Among 9 crystals of space group R3m, one with a minimum direct gap of 1.23 eV, within 0.08 eV, was sought. Each candidate was calculated in turn with PBEsol in Quantum ESPRESSO 7.5. For each candidate the formation energy was known from earlier calculations, as listed in the following table.

| candidate | formation energy (eV/atom) |
|---|---|
| AlGa3P4 | −0.4493 |
| Al3Ga2Sb4As | −0.1555 |
| ZnO | −1.4702 |
| Y2ScAl2N5 | −1.3775 |
| Ge5Te2Se2S | −0.1764 |
| RbClO3 | −0.8459 |
| MgCd4Te5 | −0.4583 |
| GePbTeSe | −0.2911 |
| Zn3Hg2SeS4 | −0.5128 |

The choice was guided by earlier results for crystals of space group R3m, in which a higher formation energy mostly went with a smaller minimum direct gap.

The first candidate was RbClO3, with a minimum direct gap of 5.09 eV.

The value was above the target. A higher formation energy was needed, and Al3Ga2Sb4As, at −0.1555 eV/atom, gave 0.23 eV.

From the last two results, a linear estimate placed the target near a formation energy of −0.2976 eV/atom. The candidate closest to this, GePbTeSe with −0.2911 eV/atom, gave 0.38 eV.

This was too low, so a crystal with a lower formation energy came next: Zn3Hg2SeS4, whose formation energy was −0.5128 eV/atom. It gave 0.40 eV.

Across four runs, the best result was 0.40 eV, obtained for Zn3Hg2SeS4. The results and the rule guiding the search indicated that the wanted crystal should have a formation energy between −0.8459 eV/atom and −0.5128 eV/atom. Since no untried candidate lay in that range, the search was ended there.